The aim is to find the biaxial strain in the (11-20) plane at which Sc2AlGa3PN5 (P3) has a mean nearest-neighbour distance of 2.0043 Å, to within 0.0010 Å. Runs are made with PBEsol in VASP. Possible runs are restricted to the settings 0, +1.5, +3 and +4.5 %.

Run 1 is at 0 %. It gives 1.9934 Å. So far the result is too low. From physics we know that stretching a crystal usually moves its atoms apart. Following that, the next run is at +3 %, which gives 2.0064 Å. The runs at 0 % and +3 % lie on either side of the target. We choose +1.5 % between them and obtain 2.0007 Å. Settings +1.5 % and +3 % are neighbours, and their results bracket 2.0043 Å. Neither is close enough. The nearest result comes from +3 % (2.0064 Å). Linear interpolation puts the target near +2.4 %.